**Cu5W (P6_322): matching a target mean nearest-neighbour distance by varying the pressure**

We searched for the pressure that gave Cu5W (P6_322) a mean nearest-neighbour distance of 2.5530 Å, within 0.0030 Å. The calculations used PBE in VASP. Runs were possible only at 0, 3, 6, 9 and 12 GPa.

We started at 0 GPa. The result was 2.5979 Å.

Pressure usually brings the atoms closer together. The value so far was too high, so this fixed the side to search. We ran 6 GPa and obtained 2.5677 Å.

We drew a straight line through the last two results. It hit the target near 8.9 GPa. We ran the closest setting, 9 GPa, and got 2.5542 Å.

The target was 2.5530 Å, and this result fell within the tolerance. The search ended.